# Tuning the in-plane stress of Re3MoTe4S4 (R3m) through the biaxial strain in the (0001) plane

The in-plane stress of Re3MoTe4S4 (R3m) should come to -1.0 GPa, within 0.2 GPa. I searched for the biaxial strain in the (0001) plane that does this, using SevenNet-l3i5 in SevenNet. Keep in mind that the settings are limited to -3, -1.5, +1.5 and +3 %.

I began with a run at +1.5 %. It came out at 1.0 GPa. The value so far is too high. We know that more stretching needs more tensile stress. So I tried -3 % next. It gives -2.4 GPa. A straight line through the last two runs reaches the target at about -1.1 %. The nearest available setting is -1.5 %. It gave -1.1 GPa. This lies within the tolerance of the target. The search took three runs.

For reference, this is the full list of runs in the order they were done.

```
strain (%)  in-plane stress (GPa)
1.5                           1.0
-3                           -2.4
-1.5                         -1.1
```